### Searching crystals of space group P-42m for a target minimum direct gap

We want to find, among 15 crystals of space group P-42m, one with a minimum direct gap of 1.47 eV give or take 0.10 eV. Each candidate is calculated in turn using GPAW with PBEsol. Earlier calculations give the volume per atom of all candidates, collected in the following table.

```
candidate,volume per atom (Å³)
TaNbCu6Te8,25.14
Cu2HgI4,32.47
Li2HgI4,35.63
Al2GaInP4,21.65
TaNbCu6S8,20.14
Zr2HfTiO8,10.68
Zr2HfTiS8,19.43
Ag2HgI4,36.47
Al2GaInN4,11.97
AlGa6InN8,12.06
Ga5CuTe8,29.27
Si5GeSn2,23.66
ZrHf3O8,10.94
Li2AuAsS4,20.68
Zr2HfTiSe8,22.61
```

Among crystals of space group P-42m, a larger volume per atom has mostly gone with a smaller minimum direct gap in earlier results, and the search uses this to choose candidates.

1. To begin, we calculate ZrHf3O8 and obtain 4.47 eV.
2. Above target. Going to a larger volume per atom, we calculate Ga5CuTe8 (29.27 Å³) and get 0.19 eV.
3. The last two results, joined by a straight line, point to a volume per atom near 23.79 Å³. Running Si5GeSn2, whose volume per atom of 23.66 Å³ is the nearest among those left, gives 0.26 eV.
4. That is too low, so we move to a crystal with a smaller volume per atom: AlGa6InN8, at 12.06 Å³. It gives 1.44 eV.

The result of 1.44 eV for AlGa6InN8 is within tolerance, and the search ends here after four runs.